We look for the biaxial strain in the (100) plane at which the density of Ni4B3 (C2/c) reaches 7.48 g/cm³ within 0.02 g/cm³, and answer this with vdW-DF-C09 calculations in SIESTA. The available settings are -2, -1, 0, +1 and +2 %, and no others.

The first run, at -2 %, gives 7.76 g/cm³. The current result is too high. It is known that stretching a crystal usually lowers its density. The search accordingly steps to -1 %, where the value becomes 7.67 g/cm³.

A linear estimate from the last two runs places the target near +1.1 %. We run at +1 %, the closest setting available, and obtain 7.48 g/cm³. With this value inside the tolerance, no further run is needed.

All runs discussed above appear below, listed in the order in which they ran.

| strain (%) | density (g/cm³) |
|---|---|
| -2 | 7.76 |
| -1 | 7.67 |
| 1 | 7.48 |